Sought is the one among 12 films that contain titanium whose density of states near the Fermi level equals 0.45 states/eV per atom within 0.03 states/eV per atom. Each candidate is calculated in turn with PBE using the unnamed plane-wave code.

For each candidate, earlier calculations provide the mean nearest-neighbour distance:

| candidate | crystal structure | film | mean nearest-neighbour distance (Å) |
|---|---|---|---|
| ZrTiSi2(100) | Pmn2_1 | 7.5 Å | 2.51 |
| TiTaAlC(10-10) | P-3m1 | 5.3 Å | 2.27 |
| HfTiCN(11-20) | R3m | 9.5 Å | 2.10 |
| Ti3Se2S(001) | – | 9 Å, S at the surface | 2.51 |
| Hf3Ti2N5(100) | C2/m | 18.2 Å | 2.14 |
| TiS(10-10) | NiAs type | 8.5 Å | 2.40 |
| Zr2TiVSi4(100) | – | 8 Å, V at the surface | 2.50 |
| HfTi2(100) | C2/m | 15.9 Å | 2.87 |
| ZrTiInN(11-20) | P-6m2 | 6.4 Å | 2.28 |
| Ti3Pd5(110) | P4/mmm | 11.7 Å | 2.62 |
| TiSiGe(001) | C2/c | 6.5 Å | 2.57 |
| TiNiGe2(110) | – | 10 Å, Ni at the surface | 2.45 |

Guiding the choice is a trend seen in earlier results for films that contain titanium: a larger mean nearest-neighbour distance mostly goes with a higher density of states near the Fermi level. A first calculation, for ZrTiInN(11-20), yields a density of states near the Fermi level of 0.64 states/eV per atom. With the value above the target, HfTiCN(11-20) is tried next for its smaller mean nearest-neighbour distance of 2.10 Å. The result is 0.41 states/eV per atom. From a linear estimate through the last two results, the target lies near a mean nearest-neighbour distance of 2.13 Å. The closest remaining candidate is Hf3Ti2N5(100), at 2.14 Å, which gives 0.44 states/eV per atom. The target of 0.45 states/eV per atom is met within the tolerance by this crystal, and no further candidates are needed.